**Searching crystals of space group R-3m for a target minimum direct gap**

The minimum direct gap should be 1.1 eV, within 0.1 eV. Candidates: 8 crystals of space group R-3m, calculated in turn with AM05 in Elk 10.4.9. The crystal structures had been relaxed with PBEsol before these calculations.

Candidates with their known mean atomic mass:

| candidate | mean atomic mass (u) |
|---|---|
| GaAlN2 | 31 |
| NaScO2 | 25 |
| InAgO2 | 64 |
| ZrSn3S8 | 59 |
| NaClF2 | 24 |
| ScInN2 | 47 |
| ScGaN2 | 36 |
| NaIF2 | 47 |

In earlier results for crystals of space group R-3m, mean atomic mass and minimum direct gap mostly move in opposite directions: a higher mean atomic mass goes with a smaller minimum direct gap. The next candidate is chosen on that basis. The first candidate is NaIF2. Its minimum direct gap comes out as 2.8 eV. Above target. Next is InAgO2, with a higher mean atomic mass of 64 u: 1.1 eV. This crystal is the one that was looked for, and the search ends.